Task: find the biaxial strain in the (001) plane at which the volume per atom of Cu3Pd (Cu3Au type) reaches 12.10 Å³, within 0.01 Å³. Calculations with MEAM in LAMMPS answer this. The available settings are limited to -0.8, 0, +0.8 and +1.6 %. No other values can be run.

Starting at 0 % gives 12.05 Å³.

The current value is too low, and stretching a crystal usually gives it more volume. The search therefore moves to +1.6 %. The result there is 12.15 Å³.

A straight line through the last two runs reaches the target near +0.80 %. The nearest available setting, +0.8 %, gives 12.10 Å³.

That meets the target within the tolerance. The search stops here after three runs.

The table gives every run from the preceding steps, ordered as they were performed.

```
strain (%)  volume per atom (Å³)
0                          12.05
1.6                        12.15
0.8                        12.10
```